At which biaxial strain in the (0001) plane does NaLiS2 (P6_3/mmc) have a band gap of 1.31 eV, to within 0.02 eV? We address this with revTPSS calculations in VASP 6.6.1. Calculations could be carried out at -3, -1.5, 0, +1.5 and +3 % and at no other settings.

A first calculation at 0 % returns 1.11 eV. The target is higher than this. A second point at −3 % is taken to find the direction. It returns 0.85 eV. By a linear estimate, the target lies at roughly +2.3 %. The run is made at +3 %, the nearest available setting. It returns 1.32 eV. This value meets the target of 1.31 eV within the tolerance. The search is complete.